Search among crystals of four elements by density

Sought is the one among 13 crystals of four elements whose density equals 2.830 g/cm³ within 0.200 g/cm³. Each candidate is calculated in turn with r2SCAN using VASP. Already available for all candidates is the mean atomic mass, listed here.

| candidate | mean atomic mass (u) |
|---|---|
| Hf2SiGeO8 (Cmm2) | 49 |
| KScTeS (Pmm2) | 61 |
| ZrSiSn2O6 (Amm2) | 45 |
| TaNbWSi6 (I4mm) | 70 |
| Al2Ga2SbP3 (Amm2) | 51 |
| VW3Si7Ge (Cm) | 73 |
| ZnAu2SnS4 (I-4) | 88 |
| AlGa2SbAs2 (I-4m2) | 73 |
| RbNaBeF4 (P6_3) | 28 |
| Mg4TiSnO8 (F-43m) | 28 |
| AlGaAg2S4 (I-42m) | 55 |
| In4Cu4SeS7 (Imm2) | 64 |
| Cs2PdPt2Se4 (Fmmm) | 120 |

Earlier results for crystals of four elements show that those with a higher mean atomic mass mostly also have a higher density. This guides the choice of candidates.

First comes ZnAu2SnS4, whose density comes out as 6.505 g/cm³.

With the value above the target, Hf2SiGeO8 is tried next for its lower mean atomic mass of 49 u. The result is 7.785 g/cm³.

With Hf2SiGeO8, the result moved away from the target, so factors other than the mean atomic mass play a part. The search goes on. With the value above the target, RbNaBeF4 is tried next for its lower mean atomic mass of 28 u. The result is 2.832 g/cm³.

With this crystal found, the search is complete after three runs.